Finding the pressure that gives Ga2O3 (C2/m) a chosen lattice parameter c

This section asks what pressure brings the lattice parameter c of Ga2O3 (C2/m) to 5.8249 Å. A tolerance of 0.0030 Å applies, and the calculations use PBE in VASP 6.6.1. The accessible settings are limited to 0, 1.5, 3 and 6 GPa.

The first setting tried is 0 GPa. It gives 5.8832 Å. So far the value is too high. The relevant fact is that pressure usually shortens the lattice parameters. Accordingly, 1.5 GPa is tried next. Its result is 5.8674 Å. A straight line through the last two runs reaches the target at about 5.5 GPa. The nearest available setting is 6 GPa, which gives 5.8258 Å. The target of 5.8249 Å is thus met within the tolerance. The search ends after three runs.